The objective was a longitudinal speed of sound of 6.318 km/s, within 0.200 km/s, from one of 12 crystals that contain hydrogen. Candidates were calculated one after another in MACE with MACE-MPA-0. From earlier calculations, the volume per atom was available for every candidate:

| candidate | structure | volume per atom (Å³) |
|---|---|---|
| CdSnH2O4 | Pm | 10.599 |
| Cs2ScInH6 | Fm-3m | 19.222 |
| Ca2MgNi3H9 | P-3m1 | 8.418 |
| TiInH2O4 | Pm | 9.745 |
| ZrSnH4 | R-3m | 9.693 |
| TbH2 | fluorite | 11.911 |
| CsSbH2O4 | P2_1 | 18.712 |
| LaYH2O2 | P4/nmm | 14.010 |
| CdGeH2O4 | Pm | 9.440 |
| LiCuH2 | R-3m | 9.355 |
| CdSiH2O4 | Pm | 8.617 |
| Cs2PtH6 | Fm-3m | 20.053 |

The choice was guided by earlier results for crystals that contain hydrogen, among which a larger volume per atom mostly went with a lower longitudinal speed of sound.

The first candidate was LiCuH2, with a longitudinal speed of sound of 4.022 km/s. The value was below the target. Ca2MgNi3H9 followed, with a smaller volume per atom of 8.418 Å³, and yielded 6.525 km/s. A straight-line estimate through the two latest results pointed to a volume per atom near 8.495 Å³. Among the candidates left, CdSiH2O4 (8.617 Å³) was closest. Its result was 6.514 km/s. The requirement was met, and no further crystals were examined.